**Selecting among crystals of space group Pm by band gap**

Calculations with LDA in GPAW 26.7.0 determine the band gap of 14 crystals of space group Pm, one at a time, until one comes to 0.824 eV, within 0.080 eV. Structures used here come from an earlier relaxation with PBE. For each candidate, the mean atomic mass is known in advance:

| candidate | mean atomic mass (u) |
|---|---|
| In3SbAsP | 95 |
| MgPd3N3F3 | 44 |
| Ni3PtSi4 | 60 |
| Al3Ga2InN6 | 35 |
| Ga10SbAsP8 | 57 |
| Cd2Pb2Te2SeS | 126 |
| Ta2PtWSi4 | 107 |
| MgZnGe2O4 | 37 |
| Si2GeN4 | 26 |
| Al3BiO6 | 39 |
| GaIn3N4 | 59 |
| Si5Sn3 | 62 |
| Hf4TeS3O20 | 45 |
| ZrTi2Pb3O9 | 64 |

Among crystals of space group Pm, a higher mean atomic mass has mostly gone with a smaller band gap in earlier results. The search uses this to pick the next candidate.

1. A first calculation for Si5Sn3 yields 0.000 eV.
2. Too low, so the search moves to a lower mean atomic mass. MgZnGe2O4, with 37 u, gives 2.067 eV.
3. A straight line through the last two results puts the target at a mean atomic mass of about 52 u. Ga10SbAsP8 comes nearest among those left, at 57 u, and gives 0.159 eV.
4. A straight line through the last two points suggests a mean atomic mass of about 50 u, so Hf4TeS3O20, with 45 u, is next. It gives 1.672 eV.

Expected range for the mean atomic mass: 45 u to 57 u, from the results so far and the search rule. Target: 0.824 eV. No untried candidate falls inside this range. Nearest computed value: 0.159 eV, for Ga10SbAsP8.